Our task is to find the biaxial strain in the (001) plane at which NbW2Mo3 (C2/m) has an in-plane stress of -4.2 GPa, within 0.8 GPa. We shall do this by running LDA calculations in Quantum ESPRESSO 7.5. You cannot pick any setting you like, though. A run can be carried out at -1.6, -0.8, +0.8 and +1.6 % only.

A first run at +0.8 % returns 4.0 GPa. With the value currently too high, we can use the fact that more stretching needs more tensile stress. This points us to -1.6 %, which gives -9.0 GPa. Fitting a straight line to the last two runs puts the target at about -0.71 %. Running at the nearest available setting, -0.8 %, we obtain -4.3 GPa. The result is close enough to the target value of -4.2 GPa, so no further runs are needed.